## Locating the biaxial strain in the (0001) plane at which ZnS (wurtzite) attains a prescribed density

Calculations with Stillinger-Weber in LAMMPS are used to determine the biaxial strain in the (0001) plane at which ZnS (wurtzite) attains a density of 4.159 g/cm³, to within 0.005 g/cm³. Runs are possible at no settings other than -3, -2, -1 and 0 %, so the question can be answered only to within the spacing of this set.

We begin at 0 %, where the calculation gives 4.097 g/cm³. It is known that stretching a crystal usually lowers its density. With the current value too low, this fixes the side on which the search must continue, and the run with −1 % returned 4.131 g/cm³. Taking the last two results as lying on a straight line gives an estimate of about −1.8 % for the target. The closest setting available is −2 %, where the calculation gives 4.162 g/cm³. This lies within the tolerance, and the search ends here.